The question is which biaxial strain in the (001) plane brings the volume per atom of SnSiO4 (Cmmm) to 10.338 Å³, within 0.020 Å³. Runs with PBE in VASP are used to find it. The search is restricted to -1.5, -0.75, 0, +0.75 and +1.5 %, since runs are possible at these settings alone.

A first calculation is made at +1.5 %. It yields 10.431 Å³. It is known that stretching a crystal usually gives it more volume. With the current value too high, this fixes the side on which the next setting lies. The run at 0 % gave 10.220 Å³.

A linear estimate from the last two results points to about +0.84 %. The run at +0.75 %, the closest available setting, gives 10.324 Å³. The target was 10.338 Å³, and this result lies within the tolerance. The search therefore ends.

For reference, the following table gathers the runs in their original order.

| strain (%) | volume per atom (Å³) |
|---|---|
| 1.5 | 10.431 |
| 0 | 10.220 |
| 0.75 | 10.324 |